Which of 9 crystals of space group P4/mmm that contain copper has a minimum optical phonon frequency of 73.6 cm⁻¹, within 3.0 cm⁻¹? The minimum optical phonon frequency is calculated with HSE06 in the unnamed code, one candidate at a time.

Each candidate with its known mean atomic mass:

```json
[
  {"candidate": "AlCu2W", "mean atomic mass (u)": 84},
  {"candidate": "Ti2CuW", "mean atomic mass (u)": 86},
  {"candidate": "La2CdCu", "mean atomic mass (u)": 113},
  {"candidate": "In2Cu", "mean atomic mass (u)": 98},
  {"candidate": "TaAlCu2", "mean atomic mass (u)": 84},
  {"candidate": "Nb3Co2Cu", "mean atomic mass (u)": 77},
  {"candidate": "Al2CuPt3", "mean atomic mass (u)": 117},
  {"candidate": "Al2CuRu3", "mean atomic mass (u)": 70},
  {"candidate": "La2CuPd", "mean atomic mass (u)": 112}
]
```

Within crystals of space group P4/mmm that contain copper, earlier data link a higher mean atomic mass with a lower minimum optical phonon frequency in most cases. This guides the choice, and the rule is not applied beyond crystals of space group P4/mmm that contain copper.

The search begins with Al2CuRu3, whose minimum optical phonon frequency comes out at 114.4 cm⁻¹.

The result exceeds the target. Next is Ti2CuW, whose mean atomic mass is higher at 86 u, and it gives 139.5 cm⁻¹.

Contrary to the rule of thumb, Ti2CuW moves the result away from the target, which shows that the mean atomic mass is not the only factor. The search continues. The next candidate, La2CdCu, has a higher mean atomic mass of 113 u and gives 72.3 cm⁻¹.

The value lies within the tolerance, so this crystal is the answer to the search.